For ZrHfTi2O8 (P-4m2), the biaxial strain in the (110) plane yielding a density of 5.474 g/cm³ to within 0.006 g/cm³ is sought. PET-OMAD-S calculations with UPET are used for this purpose. The accessible settings were limited to -2.4, -1.6, -0.8 and 0 %, and no intermediate values were considered.

An initial run at 0 % yields 5.399 g/cm³. The current value was too low. Given that stretching a crystal usually lowers its density, a run at −0.8 % was carried out, and 5.436 g/cm³ was found. A straight line through the last two runs reaches the target at about −1.62 %. The nearest available setting, −1.6 %, gives 5.472 g/cm³. The target of 5.474 g/cm³ is thus met within the tolerance, and no further runs were required.

The following table gives all runs described above, in the sequence in which they were carried out.

```
strain (%)  density (g/cm³)
0                     5.399
−0.8                  5.436
−1.6                  5.472
```